# Searching among crystals that contain platinum for a prescribed density of states near the Fermi level

This search targets a density of states near the Fermi level of 0.76 states/eV per atom, within 0.04 states/eV per atom, among 17 crystals that contain platinum. Each candidate is calculated separately with PBE in VASP.

The table lists the volume per atom for every candidate, taken from previous calculations.

```
candidate              volume per atom (Å³)
TiPtSiGe (Pmn2_1)                    16.287
GaInPt (half-Heusler)                20.528
PtGe (P2_13)                         16.810
Ni3PdPt4 (P4mm)                      13.931
ZnAlPt6 (P4/mmm)                     15.089
Ga2Cd3Pt3 (Pm)                       20.017
PtSn2 (fluorite)                     23.448
ZrPtSi2 (Pmma)                       16.663
GdFePt (Imma)                        17.920
Li2PtOsO6 (R-3)                      10.171
Fe6PtGe (P4/mmm)                     12.463
CoNiPt (I4mm)                        12.662
FeCoNi3Pt3 (Pmm2)                    13.016
Ni3Pt (Fm-3m)                        12.300
AuPdPtSn (F-43m)                     17.490
Fe4CoNi2Pt (P4mm)                    12.206
Fe3Ni2Pt (P4/mmm)                    12.296
```

Prior data on crystals that contain platinum link a larger volume per atom with a lower density of states near the Fermi level in most cases. This relation directs the search. First, CoNiPt is calculated, yielding 1.17 states/eV per atom. This is too high, so a crystal with a larger volume per atom follows: TiPtSiGe, with 16.287 Å³. It gives 0.41 states/eV per atom. A straight line through the last two results puts the target at a volume per atom of about 14.618 Å³. Of the remaining candidates, ZnAlPt6 comes nearest (15.089 Å³) and gives 0.75 states/eV per atom. With the target of 0.76 states/eV per atom met, this crystal is the one sought, found after three runs.